Screening crystals of space group Pna2_1 for a prescribed band gap

The aim is to find, among 10 crystals of space group Pna2_1, a crystal whose band gap is 2.87 eV within 0.10 eV. Each candidate is calculated in turn with PBEsol in the unnamed code. Earlier calculations provide the volume per atom for every candidate. The following table collects these values.

```
candidate  volume per atom (Å³)
NaInS2                   26.687
InAgS2                   23.862
NbSbO4                   13.438
ZnP2                     19.328
MnSiN2                   10.379
NaGaO2                   13.196
Sc2O3                    12.151
ScAlN2                   11.900
Al2O3                     9.043
LiInS2                   22.468
```

For crystals of space group Pna2_1, earlier results link the volume per atom to the band gap. Those with a larger volume per atom mostly have a smaller band gap. The search makes use of this trend.

1. The first candidate is InAgS2, with a band gap of 0.39 eV.
2. Since the value is too low, Sc2O3 is taken next for its smaller volume per atom of 12.151 Å³. The result is 4.22 eV.
3. The value lies above the target. The next choice is ZnP2, with a larger volume per atom of 19.328 Å³. It gives 1.33 eV.
4. A linear estimate gives a volume per atom of about 15.504 Å³. Among the remaining candidates, NbSbO4 comes closest at 13.438 Å³. It gives 2.62 eV.
5. Too low a result calls for a smaller volume per atom. The candidate NaGaO2, at 13.196 Å³, gives 2.91 eV.

This value is within the tolerance. The search ends with this crystal, after five runs.